**Among crystals that contain indium, a crystal with the wanted minimum direct gap**

One candidate at a time, vdW-DF-cx calculations in VASP 6.6.1 give the minimum direct gap of 8 crystals that contain indium, with the aim of reaching 0.574 eV within 0.060 eV. All structures used here had first been relaxed with r2SCAN.

Each candidate's mean atomic mass is known beforehand and is shown in the following table.

```
candidate   structure  mean atomic mass (u)
Mg2GaIn3O8       R-3m                    42
Zn2GaIn3O8       R-3m                    48
InP          wurtzite                    73
YScIn2N4           Cm                    52
InAlN2           C2/m                    42
GaIn3Cd2O8       R-3m                    55
In2SnF6         Fm-3m                    51
In4TeSe2S          Cm                    97
```

Since earlier results for crystals that contain indium show that those with a higher mean atomic mass mostly have a smaller minimum direct gap, the mean atomic mass of each candidate offered a guide to where its minimum direct gap would lie.

1. The first result is that of InAlN2: 1.733 eV.
2. The result is too high. Turning to a higher mean atomic mass, the next candidate is InP (73 u), which gives 0.566 eV.

This matches the target of 0.574 eV, so the search stops with this crystal.